Searching crystals that contain hafnium for a target Young's modulus

The runs below search 16 crystals that contain hafnium for one with a Young's modulus of 68.80 GPa, within 0.80 GPa. Candidates are taken in turn, and each is calculated with PBE+D3(BJ) in the unnamed code. For each candidate, the volume per atom is already available from earlier calculations and is collected in the table that follows.

```
candidate          volume per atom (Å³)
ZrHf2S6 (C2/m)                   21.706
HfTaSeS3 (P3m1)                  20.619
HfSe2 (CdI2 type)                24.283
HfSeS (P-3m1)                    22.942
Zr2HfSe5S (Cm)                   23.939
Hf2SnSe6 (P-3m1)                 24.815
Hf3Se2S4 (C2/m)                  22.584
HfTiS4 (P-3m1)                   19.980
ZrHf2Se6 (P-3m1)                 24.302
ZrHfSe4 (P2/m)                   24.334
HfTiSe4 (P-3m1)                  22.376
HfSnSe2S2 (P3m1)                 23.740
HfSn3Se8 (P-3m1)                 25.399
ZrHf2TeSeS4 (Cm)                 23.940
HfMoS4 (P-6m2)                   19.250
Hf4SeS7 (P3m1)                   22.038
```

Among crystals that contain hafnium, earlier results indicate that a larger volume per atom mostly goes with a lower Young's modulus, so the search was steered by the volume per atom of each candidate.

The search begins with ZrHf2Se6, and the calculation gives 64.09 GPa.

To bring the value up, the search turns to HfSeS, which has a smaller volume per atom of 22.942 Å³. Its result is 64.83 GPa.

Since the value lies below the target, the search moves to a smaller volume per atom and takes Hf4SeS7 (22.038 Å³), which yields 67.03 GPa.

A linear estimate from the last two results suggests a volume per atom of about 21.311 Å³. Among the crystals not yet calculated, ZrHf2S6 is the closest, at 21.706 Å³, and its result is 68.06 GPa.

At 68.06 GPa, the result for ZrHf2S6 is close enough to 68.80 GPa, and the search stops after four runs.